Matching a wanted volume per atom across crystals that contain aluminium

Which of 12 crystals that contain aluminium has a volume per atom of 20.08 Å³, within 0.50 Å³? We calculate the volume per atom for one candidate at a time, with PBEsol in VASP 6.6.1.

We already know the mean atomic mass for each candidate:

| candidate | structure | mean atomic mass (u) |
|---|---|---|
| InAlN2 | Pna2_1 | 42.45 |
| Al2Mo3 | P4/mbm | 68.36 |
| Al3Ga2P5 | Imm2 | 37.53 |
| NaScAl4 | Pm | 29.31 |
| ScAl4BN6 | P3m1 | 20.64 |
| Al2GaInSbAs3 | P2_1 | 73.13 |
| YAlO3 | Cm | 32.78 |
| Y2AlGaNi8 | Cmmm | 62.01 |
| Al6CoNi4Pt | P4/mmm | 54.22 |
| Al3InAs3N | Cm | 54.32 |
| ScAlBi2O6 | P-6m2 | 58.59 |
| ScAlSb2 | P3m1 | 78.86 |

Earlier results for crystals that contain aluminium show that those with a higher mean atomic mass mostly have a larger volume per atom. We use this to guide the choice.

Candidate one is NaScAl4. The calculation gives 19.11 Å³.

This is too low. So we pick a crystal with a higher mean atomic mass: YAlO3, with 32.78 u. It gives 12.40 Å³.

Against expectation, YAlO3 takes us further from the target. Other factors besides the mean atomic mass matter. We keep searching. We need a higher value, so we move to a higher mean atomic mass. Al3InAs3N has 54.32 u and gives 20.09 Å³.

This crystal meets the target. No further calculation is needed.